Among 14 crystals that contain sulfur, I want one whose maximum zone-centre phonon frequency without LO shift is 585 cm⁻¹, within 20 cm⁻¹. I run PET-OMat-S in UPET, one candidate after another. Known bulk moduli of the candidates, from earlier calculations:

| candidate | structure | bulk modulus (GPa) |
|---|---|---|
| Ag2SnPbS4 | C2/m | 59.3 |
| Mg5ZnSe5S | Pm | 47.1 |
| AlGaS3 | R3c | 89.3 |
| Ca3Se2S | P-6m2 | 49.1 |
| MgCd2Se2S | Imm2 | 47.3 |
| K8SeS3 | Pm-3m | 16.5 |
| ZnCd2SeS2 | P3m1 | 52.2 |
| ZnBeTeS | Cm | 60.0 |
| Pb4Te2SeS | P2/m | 43.0 |
| Hf4BS2N | P-3m1 | 156.1 |
| Mg5TeSeS3 | R3m | 46.6 |
| MgPb4SeS4 | Cm | 48.1 |
| Mn3S4 | Fd-3m | 22.0 |
| Sn8Te4SeS3 | R-3m | 45.5 |

Among crystals that contain sulfur, a higher bulk modulus has mostly gone with a higher maximum zone-centre phonon frequency without LO shift in earlier results. This guides my choice.

I begin with ZnCd2SeS2 and get a maximum zone-centre phonon frequency without LO shift of 301 cm⁻¹. Too low a result was obtained, and the next candidate, AlGaS3, was picked for its higher bulk modulus of 89.3 GPa. Its result is 369 cm⁻¹. That is below the target. Next is Hf4BS2N, with a higher bulk modulus of 156.1 GPa. Result: 597 cm⁻¹. This crystal fits, which ends the search.